Target: a minimum direct gap of 2.422 eV, within 0.100 eV, among 10 crystals of space group P-3m1. Candidates are computed in turn with HSEsol in VASP 6.6.1. The structures were relaxed beforehand with PBEsol, a different method.

Each candidate's mean atomic mass is known beforehand and listed below.

```
candidate  mean atomic mass (u)
ScGa3O6                      35
Pb3Te2Se                    159
ScAl3O6                      22
K2PtC2                       59
Sc2AlN3                      26
ScIn3O6                      49
Y2InN3                       56
ScGa2InO6                    40
BaMg2P2                      50
SrZn2P2                      56
```

Since a higher mean atomic mass has mostly meant a smaller minimum direct gap for crystals of space group P-3m1 in earlier results, the next candidate is picked by its mean atomic mass.

The search starts with K2PtC2, which gives 1.540 eV.

Since the result falls short of the target, the next candidate is chosen with a lower mean atomic mass. This is ScGa3O6, with a mean atomic mass of 35 u, and its calculation yields 4.040 eV.

The linear estimate from the last two results is a mean atomic mass of about 51 u. The closest remaining candidate is BaMg2P2, at 50 u: 2.460 eV.

This crystal is the one the search was looking for.